Which of 10 crystals that contain oxygen has a density of 10.5 g/cm³, within 0.2 g/cm³? The candidates were calculated one at a time with PBE in VASP 6.6.1 to answer this.

The candidates are listed below together with their mean atomic mass, known in advance.

| candidate | mean atomic mass (u) |
|---|---|
| SiO2 (I-42m) | 20.0 |
| Zn3SnO3 (P1) | 51.8 |
| Cd3O (P6_3/mcm) | 88.3 |
| SnO (rock salt) | 67.4 |
| CdSb2O2 (P-3m1) | 77.6 |
| Pb3O2 (P-3m1) | 130.7 |
| Hf5PbO2 (Cmmm) | 141.5 |
| PrScO (Immm) | 67.3 |
| HfNb2O5 (P4/mmm) | 55.5 |
| ZrO (P6_3mc) | 53.6 |

The choice of candidates was guided by a trend seen earlier for crystals that contain oxygen: where the mean atomic mass is higher, the density is mostly higher as well. For HfNb2O5, the first candidate, the calculated density is 9.0 g/cm³. To raise the value, the search moves to a higher mean atomic mass and takes CdSb2O2 (77.6 u), which gives 6.5 g/cm³. Against the expected trend, the result for CdSb2O2 lies further from the target, a sign that more than the mean atomic mass matters. The search proceeds. As the result falls short of the target, Pb3O2, with a higher mean atomic mass of 130.7 u, is calculated next and gives 10.5 g/cm³. At 10.5 g/cm³, the result for Pb3O2 meets the target of 10.5 g/cm³, which ends the search after three runs.